### Which of the crystals that contain gallium has the formation energy I want?

I look for a formation energy of -0.2778 eV/atom, within 0.0600 eV/atom, among 12 crystals that contain gallium. The calculations are done with MACE-MPA-0 in MACE 0.3.16, one crystal at a time.

I start from the volume per atom of the candidates, which is known from earlier calculations:

| candidate | volume per atom (Å³) |
|---|---|
| AlGaIn2S6 (R3) | 20.4 |
| ScGaAgPt (F-43m) | 17.1 |
| GaAl3N4 (Amm2) | 11.4 |
| AlGaIn4As6 (P3m1) | 27.6 |
| Ga3B3AsN5 (Cm) | 11.6 |
| Sc6AlGaN8 (Pmm2) | 10.9 |
| Ga3Sb3As4P2 (Cm) | 24.8 |
| Ga4C3 (R-3m) | 12.4 |
| Ga3InSb3P (Pm) | 29.0 |
| GaIn4Sb4N (Cm) | 29.6 |
| LuGaAg2O4 (P1) | 14.1 |
| GaIn2Sb3 (P3m1) | 34.0 |

Within crystals that contain gallium, earlier results point to a trend: the volume per atom and the formation energy mostly increase together. I choose the next candidate with this in mind. To begin, I calculate Sc6AlGaN8 and obtain a formation energy of -1.5744 eV/atom. The value falls short, so I look for a larger volume per atom and pick AlGaIn4As6, at 27.6 Å³. Its result is -0.2847 eV/atom. That meets the target -0.2778 eV/atom within the tolerance, so the search ends with this crystal.